## Locating the strain along [001] under uniaxial stress that gives Rh2IrSn (I4/mmm) a chosen volume per atom

This brief seeks the strain along [001] under uniaxial stress that brings the volume per atom of Rh2IrSn (I4/mmm) to 15.486 Å³ within 0.006 Å³, using MACE-MPA-0 in MACE 0.3.16. Runs can be performed only at 0, +1.2, +2.4 and +3.6 %.

Starting at 0 % gives 15.361 Å³. So far the value is too low. It is known that stretching a crystal usually gives it more volume. Accordingly, +2.4 % is tried next and gives 15.438 Å³. The straight line through the two most recent runs meets the target at about +3.9 %. At +3.6 %, the nearest setting, the result is 15.487 Å³. This is within the tolerance, so the search ends.